Finding the pressure that gives Ca3TiAs2C (P-6m2) a target volume per atom

We ask at which pressure the volume per atom of Ca3TiAs2C (P-6m2) reaches 21.8 Å³, within 0.1 Å³, and answer with PBE calculations in the unnamed code. Runs are available at 0, 1, 2 and 4 GPa and at no other setting.

The search begins at 2 GPa, which gives 22.4 Å³. It is known that pressure lowers the volume per atom. As the present result is too high, the search continues with 4 GPa and finds 21.8 Å³. The result lies within the tolerance, which ends the search after two runs.